Target bulk modulus among crystals with the half-Heusler structure

The question is which of 14 crystals with the half-Heusler structure reaches a bulk modulus of 117.95 GPa, within 7.00 GPa. I compute the candidates one by one with MACE-MPA-0 in MACE 0.3.16. For each candidate, the mean nearest-neighbour distance is available from earlier calculations:

```
candidate  mean nearest-neighbour distance (Å)
NiPtSi                                   2.396
YPdSn                                    2.900
CoPtSi                                   2.431
PtMoSi                                   2.544
VNiSi                                    2.373
CdPtPb                                   2.872
ScAuSn                                   2.829
RuWSi                                    2.534
InNiSb                                   2.730
DyPtBi                                   2.910
ScPtSb                                   2.761
ZrPtGe                                   2.683
NbPtSi                                   2.589
TaNiSi                                   2.440
```

In earlier results for crystals with the half-Heusler structure, the bulk modulus mostly falls as the mean nearest-neighbour distance rises, so a larger mean nearest-neighbour distance points to a lower bulk modulus. I picked candidates on that basis.

For PtMoSi, the first candidate, I get 212.83 GPa. To bring the value down, I pick ScAuSn, with a larger mean nearest-neighbour distance (2.829 Å), and get 82.34 GPa. Drawing a straight line through the last two results, I expect the target at a mean nearest-neighbour distance of about 2.751 Å. ScPtSb, with 2.761 Å, is nearest and gives 113.89 GPa. This is the crystal I was looking for.